### Picking from crystals of three elements by density

Candidates are 11 crystals of three elements. Want density at 4.63 g/cm³, within 0.20 g/cm³. PBE in VASP 6.6.1, one at a time. Each candidate's mean atomic mass is already available. Here it is.

| candidate | mean atomic mass (u) |
|---|---|
| B3Bi2Br (R3m) | 88.38 |
| PbTeS4 (P3m1) | 77.17 |
| Be3TeSe2 (R-3m) | 52.10 |
| PdPtSe4 (P-3m1) | 102.90 |
| PdIrSi4 (I4_1/amd) | 68.50 |
| Al3Ga2Sb5 (Cm) | 82.92 |
| MgSc2C2 (P-3m1) | 27.65 |
| Sr2Al2O (P-1) | 49.04 |
| Na3LaO3 (Imm2) | 36.55 |
| Tm3ZrO (Pm-3m) | 122.80 |
| Al3Si2N3 (Pm-3m) | 22.39 |

Earlier results on crystals of three elements: mean atomic mass and density mostly rise together. A higher mean atomic mass usually means a higher density. This guides which candidate to try.

Run 1 is Sr2Al2O. Its density comes out at 2.93 g/cm³.

This is below the target, so a crystal with a higher mean atomic mass is next: PbTeS4, with 77.17 u. It gives 2.95 g/cm³.

Under target, so higher mean atomic mass next. Candidate PdPtSe4, mean atomic mass 102.90 u. Result: 8.06 g/cm³.

From the last two results, a straight line points to a mean atomic mass of about 85.63 u. Ran Al3Ga2Sb5 (82.92 u): 4.56 g/cm³.

This is the crystal we were looking for. The search ends.